## Searching crystals that contain cadmium for a chosen band gap

This part looks for a crystal among 9 crystals that contain cadmium whose band gap is 1.882 eV, with a tolerance of 0.100 eV. Candidates are calculated one after the other with r2SCAN, using VASP. Before these calculations, the crystal structures were relaxed with PBEsol, which is another method. Each candidate's mean atomic mass is known in advance and appears in the table below.

| candidate | structure | mean atomic mass (u) |
|---|---|---|
| CdTiO3 | R-3 | 41.7 |
| SrCdF4 | P4/mmm | 46.0 |
| CdTiO3 | cubic perovskite | 41.7 |
| Cd2Au3 | P-3m1 | 163.1 |
| ZrHfCd2O6 | R3 | 59.1 |
| CdFeNiPb | P4mm | 108.5 |
| CdZnS2 | P3m1 | 60.5 |
| TiCdSeO2 | P4/mmm | 54.2 |
| Cd2Os2O7 | Fd-3m | 65.2 |

For crystals that contain cadmium, previous calculations suggest that a higher mean atomic mass usually goes together with a smaller value of the band gap. The search made use of this trend.

The search starts with SrCdF4, which gives 4.784 eV. This is too high, so the next candidate has a higher mean atomic mass: CdFeNiPb, with 108.5 u. It gives 0.000 eV. The result lies below the target, so CdZnS2 is tried next, as its mean atomic mass is lower (60.5 u). It gives 1.942 eV. This is within the tolerance of the target, so this crystal is the one that was looked for.